This search covers 9 crystals of three elements. The aim is a band gap of 8.856 eV, within 0.100 eV, calculated with G0W0@PBEsol in VASP 6.6.1, one crystal after another. We take structures that were relaxed beforehand with PBEsol, not with the method of these calculations.

For guidance we list the known mean atomic mass of each candidate:

```
candidate         structure  mean atomic mass (u)
MgHgS2                  R3m                 72.25
BaAg2S2               P-3m1                 83.44
Li3PO4               Pmn2_1                 14.47
BaTiO3     cubic perovskite                 46.64
LaAlO3               I4/mcm                 42.78
MgZnO2                 P3m1                 30.42
ScAgO2             I4_1/amd                 46.21
YTaO4                 I-4m2                 55.64
Li2ZrN2               P-3m1                 26.62
```

Earlier results for crystals of three elements show that those with a higher mean atomic mass mostly have a smaller band gap. This guides the choice of candidates.

1. Starting candidate Li2ZrN2. Result: 2.639 eV.
2. Below target, so a lower mean atomic mass is next: Li3PO4 (14.47 u) gives 8.914 eV.

This is the crystal we want, and the search ends.